Our task is to find the share of Ga replaced by Al at which Ga5Sb4As (Cm) has a lattice parameter b of 4.291 Å, within 0.001 Å. Calculations with PBEsol, run in VASP 6.6.1, will answer it. The choice is restricted to 0, 20, 60, 80 and 100 %, since these are the only settings at which a run can be made.

The search opens with a run at 0 %, which gives 4.269 Å. Starting at an end of the range gave a value that was too low. That leaves a single direction to search in, and the next choice is 60 %. It yields 4.291 Å. That is close enough to the target of 4.291 Å, so we stop.